Using GPAW 26.7.0 with MS2, we calculate the band gap of 13 crystals that contain gallium one at a time, until one reaches 0.9 eV within 0.1 eV. Geometries were relaxed with r2SCAN+D3(BJ) before the runs reported here. Each candidate's mean atomic mass is known beforehand and given below.

```json
[
  {"candidate": "GaSe", "structure": "C2/m", "mean atomic mass (u)": 74.3},
  {"candidate": "Ga3InSe4", "structure": "Cm", "mean atomic mass (u)": 80.0},
  {"candidate": "Ga3InSe3S", "structure": "P3m1", "mean atomic mass (u)": 74.1},
  {"candidate": "Ga2In2TeSe3", "structure": "P3m1", "mean atomic mass (u)": 91.7},
  {"candidate": "Ga2Tl2TeSe3", "structure": "P3m1", "mean atomic mass (u)": 114.1},
  {"candidate": "GaSe", "structure": "P-6m2", "mean atomic mass (u)": 74.3},
  {"candidate": "Ga2SeS", "structure": "P-6m2", "mean atomic mass (u)": 62.6},
  {"candidate": "AlGaTe2", "structure": "P3m1", "mean atomic mass (u)": 88.0},
  {"candidate": "GaS", "structure": "NiAs type", "mean atomic mass (u)": 50.9},
  {"candidate": "GaBiTeSe2", "structure": "P3m1", "mean atomic mass (u)": 112.8},
  {"candidate": "Ga7InSe7S", "structure": "P3m1", "mean atomic mass (u)": 74.2},
  {"candidate": "Ga4TeSeS2", "structure": "Cm", "mean atomic mass (u)": 68.7},
  {"candidate": "GaS", "structure": "P-6m2", "mean atomic mass (u)": 50.9}
]
```

Earlier results for crystals that contain gallium show that those with a higher mean atomic mass mostly have a smaller band gap. This guides the choice of candidates.

1. A first run on Ga2Tl2TeSe3 yields 0.0 eV.
2. Too low. Moving to a lower mean atomic mass, we try Ga2In2TeSe3 (91.7 u) and get 0.2 eV.
3. The value lies below the target. Next is Ga4TeSeS2, whose mean atomic mass of 68.7 u is lower, and it gives 1.4 eV.
4. A straight line through the last two results puts the target at a mean atomic mass of about 78.3 u. Of the candidates left, Ga3InSe4 comes nearest with 80.0 u, and it gives 1.1 eV.
5. A linear estimate based on the last two results gives a mean atomic mass of about 87.5 u. Of the remaining crystals, AlGaTe2 is closest at 88.0 u, and its result is 1.0 eV.

The search is therefore over: this crystal meets 0.9 eV.